Which of 11 crystals with the hcp structure has a maximum zone-centre phonon frequency without LO shift of 214.9 cm⁻¹, within 7.0 cm⁻¹? We calculate the maximum zone-centre phonon frequency without LO shift one candidate at a time with SevenNet-0 in SevenNet.

Earlier calculations give the volume per atom of each candidate, as the following table lists.

```
candidate  volume per atom (Å³)
Pt                        15.74
Co                        10.78
Hf                        22.49
Ir                        14.58
Rh                        14.27
Ni                        10.79
Al                        16.46
Nb                        18.97
Sc                        24.64
Fe                        10.25
Cu                        11.80
```

For crystals with the hcp structure, earlier results link a larger volume per atom mostly to a lower maximum zone-centre phonon frequency without LO shift. We pick candidates with this in mind.

The first candidate is Pt, and its maximum zone-centre phonon frequency without LO shift comes out as 121.0 cm⁻¹. That is too low, so we take a crystal with a smaller volume per atom: Fe, with 10.25 Å³. It gives 217.5 cm⁻¹. With this the target 214.9 cm⁻¹ is reached, and this crystal is our answer. The search uses two runs.